## The mean nearest-neighbour distance of BaCl2 (Pnma) as a function of biaxial strain in the (100) plane

At which biaxial strain in the (100) plane does BaCl2 (Pnma) reach a mean nearest-neighbour distance of 3.101 Å, within 0.002 Å? We answer this with PBEsol calculations in Quantum ESPRESSO 7.5. We can run at -0.75, 0, +0.75 and +1.5 % only.

First, at 0 %: 3.088 Å. So far the result is too low. Given that stretching a crystal usually moves its atoms apart, +1.5 % is the natural next step, and it gives 3.113 Å. From a straight line through the two latest results, the target should lie near +0.78 %. The closest setting, +0.75 %, gives 3.101 Å. Target reached: +0.75 % gives 3.101 Å, using three runs in total.